The question is at which biaxial strain in the (100) plane the strain normal to the plane of SiGe2Sn3N8 (Pm) reaches 1.16 %, within 0.10 %. I answered it with PBE calculations in VASP 6.6.1. Keep in mind that I can only compute at -1.5, -0.75, +0.75 and +1.5 %.

At -0.75 % the first calculation gives 0.62 %.

The result so far is too low, and a crystal that is stretched in a plane usually gets thinner across it. That points to -1.5 %, and the run there gave 1.15 %. That meets the target within the tolerance, after two runs.